This section searches 11 crystals that contain hafnium for a crystal with a density of states near the Fermi level of 0.612 states/eV per atom, to within 0.010 states/eV per atom. Each candidate in turn is calculated in GPAW with PBE. For the structures themselves, a prior relaxation with LDA was used.

The table below lists the mean atomic mass of each candidate, which is already known.

```
candidate,structure,mean atomic mass (u)
HfTa2NbSi4,Pmm2,93
HfTiN2,P4/mmm,64
Zr2HfTiSi4,Pmm2,65
Hf2Ta3,C2/m,180
Mg3Hf3Tl2,Amm2,127
HfMoAsC,P3m1,90
CaHfPt2,Amm2,152
ZrHfNi2Si4,Pm,62
HfMoCN,P3m1,75
Hf2TaNbCN3,P4mm,86
Sr2HfNbO6,P4/mmm,54
```

For crystals that contain hafnium, earlier results link a higher mean atomic mass to a higher density of states near the Fermi level in most cases. The choice of the next candidate follows this rule.

The first candidate is Zr2HfTiSi4, whose density of states near the Fermi level comes out at 0.406 states/eV per atom. The result lies below the target. The next candidate therefore has a higher mean atomic mass, namely HfTa2NbSi4 at 93 u, and gives 0.430 states/eV per atom. Being too low, the value points to a higher mean atomic mass. Accordingly, Mg3Hf3Tl2 (127 u) is calculated next, giving 0.605 states/eV per atom. That matches the target of 0.612 states/eV per atom within the tolerance, so this is the crystal that was looked for.